# Tuning the minimum direct gap of GaP (zinc blende) by biaxial strain in the (001) plane

This search concerned the biaxial strain in the (001) plane needed for GaP (zinc blende) to reach a minimum direct gap of 1.79 eV, within 0.01 eV. The minimum direct gap was calculated with PBE, using ABINIT 10.8.3. Relaxation of the crystal structures had been carried out beforehand with PBEsol. Only the settings -1, -0.5, 0, +0.5 and +1 % were available for the runs.

At 0 %, the first run gave 1.88 eV.

Too high a value had been obtained, and with only one run the direction was unclear. At -0.5 %, the second run gave 1.91 eV.

Drawing a straight line through the last two results placed the target near +1.50 %. The closest setting available was +1 %, and it gave 1.72 eV.

A straight line through the last two runs reached the target at about +0.45 %. The nearest available setting was +0.5 %, which gave 1.80 eV.

The search was therefore finished, having reached 1.79 eV within the tolerance.